### Finding a target effective electron mass among crystals that contain magnesium

The question was which of 11 crystals that contain magnesium had an effective electron mass of 0.21 mₑ, within 0.01 mₑ. We calculated the effective electron mass one candidate at a time, with TPSS in VASP 6.6.1. Earlier work had computed the minimum direct gap for all candidates. The values follow.

| candidate | minimum direct gap (eV) |
|---|---|
| Mg3Te2Se (Imm2) | 2.4 |
| BaMg2Bi2 (P-3m1) | 0.7 |
| Cs2Mg2SbP (P4mm) | 1.2 |
| Na2Mg2SbP (P4mm) | 1.0 |
| Mg4HfN4 (P-43m) | 2.7 |
| MgSnSbP (I2_12_12_1) | 0.5 |
| MgCdSnO3 (Pmm2) | 1.1 |
| MgHgTeSe (R3m) | 0.4 |
| Mg2AlAgSe4 (I-42m) | 2.0 |
| MgCdTeS (R3m) | 1.0 |
| MgO (wurtzite) | 3.5 |

We relied on a trend seen in crystals that contain magnesium. Where the minimum direct gap was larger, the effective electron mass was mostly larger too. The next candidate was picked on that basis.

1. The search began with BaMg2Bi2, which gave 0.05 mₑ.
2. The value fell short, so we moved to a larger minimum direct gap. Mg2AlAgSe4, at 2.0 eV, gave 0.18 mₑ.
3. A straight line through the last two results put the target at a minimum direct gap of about 2.3 eV. Of the crystals left, Mg3Te2Se came nearest, with 2.4 eV. It gave 0.19 mₑ.
4. The linear estimate gave a minimum direct gap of about 3.2 eV. MgO, at 3.5 eV, was the nearest candidate left. Its result was 0.34 mₑ.
5. A linear estimate placed the target at a minimum direct gap of about 2.5 eV. Among the remaining crystals, Mg4HfN4 was closest at 2.7 eV. It came out at 0.33 mₑ.

The target window for minimum direct gap was set at 2.4 eV to 2.7 eV. It followed from the earlier results and the rule that guided the search. No candidate left untried had a minimum direct gap inside it. The nearest value was Mg3Te2Se's, 0.19 mₑ. The search ended there.